Calculations with rigid-ion Morse in LAMMPS 22 Jul 2025 are used to find a suitable shear strain between [100] and [010] for Mg3ZnO4 (C2/m). The target is a mean nearest-neighbour distance of 2.08 Å. The tolerance is 0.01 Å. The available settings are limited to 0, +2.25, +4.5 and +6.75 %.

The starting setting is +4.5 %. The calculated value there is 2.06 Å.

The target is higher than this result. A second point is needed to find the direction. At +2.25 %, the value is 2.08 Å.

This meets the tolerance. The workflow ends the search.